We want to know at which share of Nb replaced by Mo the mean nearest-neighbour distance of Ta2Nb2C3 (R3m) comes to 2.1848 Å, allowing 0.0020 Å either way. PET-OMat-S calculations in UPET will tell us. You can only run the calculation at the following settings: 0, 25, 50, 75 and 100 %.

Our first run is at 50 %. The result is 2.1722 Å. This value is below the target. With only one point, the direction is not yet clear, so we try 25 % next and get 2.1837 Å. This lies within the tolerance of the target, so no further runs are needed.